## Target maximum gap near the Fermi level in point defects in crystals that contain aluminium

The target is a maximum gap near the Fermi level of 0.550 eV, within 0.100 eV. The candidates are 9 point defects in crystals that contain aluminium. They are calculated one after the other with r2SCAN in the unnamed code. We start from earlier calculations of the distance to the site's neighbours. The table gives it for every candidate.

\begin{tabular}{lrrr}
\hline
candidate & crystal structure & defect & mean distance to neighbours (Å) \\
\hline
AlCuSe2 & I-42d & Sn-doped, cell of 32 atoms & 2.59 \\
ScAl2In3N6 & P31m & Mg-doped, cell of 36 atoms & 2.07 \\
Al2GaInN4 & Cm & Mg-doped, cell of 32 atoms & 2.06 \\
Al3In4Sb7 & Cm & Bi-doped, cell of 42 atoms & 2.87 \\
ScZnAlO4 & R3m & In-doped, −3\% biaxial strain in the (0001) plane, cell of 28 atoms & 2.11 \\
TaNbAl2O8 & Pnc2 & W-doped, cell of 48 atoms & 1.98 \\
Al2GaAs2P & Cm & Se-doped, cell of 36 atoms & 2.54 \\
BaAl2O4 & P6\_322 & Zn-doped, cell of 42 atoms & 1.90 \\
MgAl2O4 & spinel & 3.12\% Se & 2.36 \\
\hline
\end{tabular}

The choice is guided by earlier results. For point defects in crystals that contain aluminium, a larger distance to the site's neighbours mostly means a smaller maximum gap near the Fermi level.

First comes MgAl2O4 with 3.12% Se. The calculated maximum gap near the Fermi level is 4.596 eV. Above target. We move to a larger distance to the site's neighbours and calculate Sn-doped AlCuSe2, at 2.59 Å. This gives 0.482 eV. This crystal is the one we were looking for. The search ends after two runs.